## Which share of Sb replaced by As gives AlGa2InSb4 (Pm) the mean nearest-neighbour distance we want?

Using PET-MAD-S 1.6 in UPET, I look for the share of Sb replaced by As at which the mean nearest-neighbour distance of AlGa2InSb4 (Pm) equals 2.58 Å, within 0.01 Å. Runs are available at 0, 25, 50, 75 and 100 % and at no other setting.

Starting at 25 %, I obtain 2.60 Å. Since the result is too high and one run shows no direction, I add a run at 0 %. It gives 2.68 Å. The last step went the wrong way, so I try 75 %, on the other side. This gives 2.50 Å. By a straight line through the two most recent points, the target lies at about 42 %. At 50 %, the closest setting I can use, I get 2.55 Å. The search ends without a match. The target of 2.58 Å lies between the results for 25 % and 50 %, which are neighbours, yet both miss the tolerance. I report 25 % as the closest, with 2.60 Å. Interpolating linearly between the two gives about 35 %.